### Target effective hole mass in crystals that contain fluorine

Goal: find one of 12 crystals that contain fluorine with an effective hole mass of 0.536 mₑ, within 0.100 mₑ. Candidates are calculated one by one with PBE in VASP 6.6.1. The following table gives the known band gap of the candidates. All values are from earlier calculations.

```
candidate          band gap (eV)
LiPbOF (P4/nmm)              2.3
HfPbO2F2 (R3m)               3.4
Li4AgF5 (I4/mmm)             0.5
BaZnPF (P4/nmm)              0.4
CsTlPb2F6 (R3)               3.5
Tl12Br8NF (P4/m)             1.0
Li2NbOF5 (P3_1)              4.1
BaPbI2F2 (R-3m)              2.3
KScHg2F8 (Cm)                2.0
RbZn2BO3F2 (R32)             3.4
Mg2AsF (R3m)                 1.0
Ba4HCl4F3 (I-42m)            4.3
```

Earlier results for crystals that contain fluorine show that those with a larger band gap mostly have a larger effective hole mass. This guides the choice. First candidate: Ba4HCl4F3. Result: 7.001 mₑ. This is too high. So a crystal with a smaller band gap is next: BaZnPF, with 0.4 eV. It gives 0.484 mₑ. The search is complete. This is the crystal it was looking for.